This search looks for the thickness of a film with (001) faces that gives Al2Ni (Immm) a mean nearest-neighbour distance of 2.5813 Å, allowing 0.0020 Å. All runs are done in LAMMPS with MEAM. For this search, runs are limited to 4, 8, 12 and 16 Å.

A first calculation at 16 Å gives 2.5356 Å. Because the starting setting lies at the edge of the range and its result is too low, the remaining settings all lie on one side. Of these, 8 Å is run next and yields 2.5386 Å. The direction was right, the step too short. A run at 4 Å gives 2.5824 Å. The result matches 2.5813 Å within the tolerance. The search ends here.